### Finding the biaxial strain in the (001) plane that gives AmO2 (fluorite) a chosen mean nearest-neighbour distance

For AmO2 (fluorite), we search for the biaxial strain in the (001) plane that brings the mean nearest-neighbour distance to 2.3314 Å, allowing a deviation of 0.0010 Å. All runs use PBEsol in the unnamed code. Only the following settings are available for runs: 0, +0.75, +1.5 and +2.25 %.

The run at +1.5 % comes first and gives 2.3226 Å.

Because stretching a crystal usually moves its atoms apart, a result that is too low points toward +2.25 %. Running at +2.25 %, we obtain 2.3308 Å.

Since this is within the tolerance, the search is finished after two runs.